Finding the biaxial strain in the (001) plane at which NaHO (Cmcm) reaches a given density

The density of NaHO (Cmcm) depends on the biaxial strain in the (001) plane. We seek the setting that gives 2.000 g/cm³, within 0.010 g/cm³, using calculations with PBEsol in SIESTA. Calculations are available only at the following settings: 0, +1.5, +3 and +4.5 %.

Starting at 0 %, we obtain 2.136 g/cm³. We know from physics that stretching a crystal usually lowers its density. With the present value too high, the appropriate next setting is +1.5 %, and the calculation there gives 2.084 g/cm³. From a linear estimate based on the last two runs, the target should be reached at about +3.9 %. The run at +4.5 %, the nearest possible setting, gives 1.981 g/cm³. Since the target is bracketed by the runs at +1.5 % and +4.5 %, the next run is at +3 %, between the two. It gives 2.032 g/cm³. The settings +3 % and +4.5 % are neighbours, and their results bracket the target of 2.000 g/cm³. Neither result, however, lies within the tolerance. The closer of the two is +4.5 %, with 1.981 g/cm³. A straight line between the two results reaches the target at about +3.9 %.